Pressure as a means of setting the volume per atom of Ru (hcp)

Calculations with r2SCAN in the unnamed plane-wave code are used to locate the pressure at which the volume per atom of Ru (hcp) reaches 13.49 Å³ to within 0.03 Å³. Runs are limited to 0, 4, 8, 12 and 16 GPa, and no intermediate settings are available.

At 8 GPa, the starting point, the result is 13.19 Å³.

Physically, pressure lowers the volume per atom. As the value so far is too low, the next run was made with 0 GPa, which yields 13.49 Å³.

With this, the target of 13.49 Å³ is met within the tolerance, and the search stops here.